This record follows a search for the biaxial strain in the (11-20) plane that brings the volume per atom of In5Sb3P2 (R3m) to 29.998 Å³, within 0.040 Å³. All runs used PET-MAD-S 1.6+D3(BJ) in UPET 0.3.1. Keep in mind that runs exist for -2.25, -1.5, -0.75 and 0 % only.

At 0 %, the first run gives 30.557 Å³. Given that the value is too high and that stretching a crystal usually gives it more volume, the appropriate next setting is −0.75 %. It yields 30.283 Å³. A linear estimate from the last two runs puts the target near −1.53 %. We use the closest available setting, −1.5 %, and get 30.012 Å³. That is close enough to the target of 29.998 Å³, and the search ends after three runs.

Here are all the runs from this section, in the order they were made.

```
strain (%)  volume per atom (Å³)
0                         30.557
−0.75                     30.283
−1.5                      30.012
```